# Screening crystals of space group C2/m for Debye temperature

This entry seeks, among 11 crystals of space group C2/m, one with a Debye temperature of 231.21 K, within 20.00 K. The Debye temperature is calculated for one candidate at a time with PET-OMAD-S in UPET 0.3.1. Known values of the volume per atom from earlier calculations are collected for all candidates here.

```
candidate    volume per atom (Å³)
GeSn2Te4                   29.744
TiTa2W2C5                  10.463
CaMg2C3N6                  11.860
SnPb3Te2Se2                30.282
TiAl6Mo                    15.095
AlIn2Cu3O6                 12.299
WMoSi4                     13.327
ZnIn                       20.285
Ge8TeSe7                   22.008
Ti3Mo4                     15.428
TiSn3Se4S4                 23.682
```

For crystals of space group C2/m, earlier results show that the Debye temperature is mostly lower where the volume per atom is larger. This rule guides which candidate comes next.

A first calculation, for Ge8TeSe7, yields 274.57 K. Too high a value calls for a larger volume per atom. The candidate TiSn3Se4S4, with 23.682 Å³, is calculated next and gives 245.07 K. With this result, the crystal sought has been found, and the search stops after two runs.